Searching among crystals of four elements for a given formation energy

Our task is to find, among 9 crystals of four elements, a crystal whose formation energy equals -1.705 eV/atom within 0.040 eV/atom. Calculations with r2SCAN+rVV10+SOC in the unnamed plane-wave code are carried out for one candidate at a time. We begin from the values of volume per atom found in earlier calculations, which are given for each candidate in the table.

```
candidate,volume per atom (Å³)
YSc2Al2N5 (Imm2),10.92
YSc2Ga2N5 (Imm2),11.34
InBiTe2Se (R3m),30.99
TaNbAl10Pt4 (Cmmm),15.10
YSc2In2N5 (Imm2),12.47
GaCuTeS (Cc),22.31
Mg2GaAgS4 (I-42m),21.86
In2GeSb2Te7 (P3m1),30.98
MgBeSi2As4 (I-4),20.99
```

Since earlier results for crystals of four elements show that a larger volume per atom mostly accompanies a higher formation energy, we let the volume per atom guide the choice.

Starting with TaNbAl10Pt4, we obtain -0.627 eV/atom.

Too high a value calls for a smaller volume per atom. The next candidate is YSc2Al2N5, at 10.92 Å³, and it yields -1.684 eV/atom.

The result matches the target of -1.705 eV/atom within the tolerance, so this is the crystal we were looking for.